**Finding a crystal of the required formation energy among crystals of four elements**

Runs with PBE in Quantum ESPRESSO are made on 13 crystals of four elements, one candidate at a time, to find one with a formation energy of −1.51 eV/atom to within 0.10 eV/atom. The mean atomic mass of every candidate is already known and is listed below.

| candidate | structure | mean atomic mass (u) |
|---|---|---|
| TiTaAlC | P-3m1 | 66.95 |
| InCuAgPd3 | P3m1 | 100.92 |
| ScAlIn2N4 | Cm | 44.70 |
| Al2In2Sb3As | Pmm2 | 90.48 |
| AlGa2SbN4 | P-4m2 | 43.03 |
| Mn6Co2CN | P4/mmm | 47.35 |
| HfFeCu6Sb4 | I4mm | 91.89 |
| AlGa3InAs5 | Cm | 72.56 |
| SrFeNO2 | P4/mmm | 37.89 |
| Mg2HgSn2S5 | I4/mmm | 64.69 |
| SrSc2NbO6 | R32 | 36.64 |
| LaSc2SbO6 | R32 | 44.66 |
| Nb3AlGa2N8 | Pm | 39.80 |

As a guide: in earlier results for crystals of four elements, a higher mean atomic mass usually came with a higher formation energy.

We begin with AlGa2SbN4. Its formation energy is calculated as −0.20 eV/atom.

Since that is too high, SrSc2NbO6 is run next for its lower mean atomic mass (36.64 u). It gives −2.89 eV/atom.

A straight line through the last two results puts the target at a mean atomic mass of about 39.92 u. Of those left, Nb3AlGa2N8 (39.80 u) is nearest, and it gives −0.70 eV/atom.

That is too high, so a crystal with a lower mean atomic mass is next: SrFeNO2, whose mean atomic mass is 37.89 u. It gives −1.21 eV/atom.

No match found over four runs. The search rule, taken with the results to date, points to a mean atomic mass between 36.64 u and 37.89 u for the crystal we are after. None of the candidates not yet tried lies in that interval. The closest was SrFeNO2, at −1.21 eV/atom.